### Setting the electron affinity of WTe2 (single layer) by biaxial strain in its plane

Target: an electron affinity of 3.76 eV for WTe2 (single layer), within 0.03 eV. Setting: biaxial strain in its plane. Method: WC in SIESTA. The available settings are limited to 0, +1, +2 and +3 %.

The first run, at +1 %, gives 3.82 eV. That is above the target, and a single run does not show which way to move, so a second run is made at +2 %. It gives 3.95 eV. Wrong direction. The next run goes to the other side, to 0 %, and gives 3.68 eV. None of the available settings works. Results for 0 % and +1 % lie on either side of 3.76 eV, and there is no setting in between. Of the two, +1 % is closer at 3.82 eV, and a straight-line estimate reaches 3.76 eV at about +0.6 %.